We're looking among 12 crystals that contain arsenic for one with a density of 4.6 g/cm³, give or take 0.2 g/cm³. Each candidate is calculated with PBE in the unnamed code, one after the other.

We start with the mean atomic mass, which is known for all of them.

| candidate | structure | mean atomic mass (u) |
|---|---|---|
| Ga3Bi2As | Imm2 | 117.0 |
| AgAs2 | I4/mmm | 85.9 |
| Al3As2 | Pn-3m | 46.2 |
| Mo2As | R-3m | 88.9 |
| AuAs3 | I4/mmm | 105.4 |
| PbAs3 | I4/mmm | 108.0 |
| Ga2AsN | P4/mmm | 57.1 |
| Ga5Sb3As2 | I-4m2 | 86.4 |
| TiGe2As2 | P6/mmm | 68.6 |
| KHfAs | P4/mmm | 97.5 |
| In3SbAs2 | P4/nmm | 102.7 |
| AlB2As3 | P3m1 | 45.6 |

Earlier results for crystals that contain arsenic show that those with a higher mean atomic mass mostly have a higher density. That gives us a way to choose the next candidate.

So we try Ga3Bi2As first, and the density is 6.5 g/cm³. Since that's too high, we look for a lower mean atomic mass. For Mo2As the mean atomic mass is 88.9 u, and the result is 9.2 g/cm³. The rule of thumb doesn't hold for Mo2As: the result got further from the target, so other things matter besides the mean atomic mass. We're over the target, so the next candidate should have a lower mean atomic mass. AlB2As3 has 45.6 u, and it comes out at 4.5 g/cm³. This is close enough to the target of 4.6 g/cm³, so the search can stop with this crystal.